At which biaxial strain in the (001) plane does the volume per atom of ZrHf2TiO8 (C222) reach 13.716 Å³, within 0.020 Å³? I answer this with PBE calculations in CP2K 2026.2. The settings I can compute are limited to 0, +1.2, +2.4 and +3.6 %.

The first run, at 0 %, gives 13.597 Å³. The value so far is too low. Since stretching a crystal usually gives it more volume, I moved to +1.2 %, which gives 13.724 Å³.

This meets the target within the tolerance, which ends the search after two runs. I estimate by interpolation that exactly 13.716 Å³ corresponds to about +1.12 %.